Which of 15 crystals of space group P3m1 has a mean nearest-neighbour distance of 2.277 Å, within 0.030 Å? I calculate the mean nearest-neighbour distance with r2SCAN in VASP, one candidate at a time.

The mean atomic mass of all candidates is known beforehand. It is given in the following table.

```json
[
  {"candidate": "NaBiTe2", "mean atomic mass (u)": 121.8},
  {"candidate": "Si3GeSn2", "mean atomic mass (u)": 65.7},
  {"candidate": "In5Ni2Ag2Bi", "mean atomic mass (u)": 111.6},
  {"candidate": "ZrHfTiN3", "mean atomic mass (u)": 59.9},
  {"candidate": "TaNbN", "mean atomic mass (u)": 96.0},
  {"candidate": "Si2Ge3Sn3", "mean atomic mass (u)": 78.8},
  {"candidate": "Ga5InN6", "mean atomic mass (u)": 45.6},
  {"candidate": "AlB2As3", "mean atomic mass (u)": 45.6},
  {"candidate": "TiMoC", "mean atomic mass (u)": 51.9},
  {"candidate": "CuPdSnBi", "mean atomic mass (u)": 124.4},
  {"candidate": "MgAl2GeC", "mean atomic mass (u)": 32.6},
  {"candidate": "CoRuMo2", "mean atomic mass (u)": 88.0},
  {"candidate": "HfW2Mo3C6", "mean atomic mass (u)": 75.5},
  {"candidate": "ZnBeCdSe3", "mean atomic mass (u)": 70.6},
  {"candidate": "AlMo", "mean atomic mass (u)": 61.5}
]
```

In earlier results for crystals of space group P3m1, the mean nearest-neighbour distance was mostly larger when the mean atomic mass was higher. This guides the search. The first candidate is AlMo, with a mean nearest-neighbour distance of 2.751 Å. Too high, so I move to a lower mean atomic mass and pick MgAl2GeC (32.6 u). The result is 2.276 Å. The result lies within the tolerance, so this crystal is the one sought.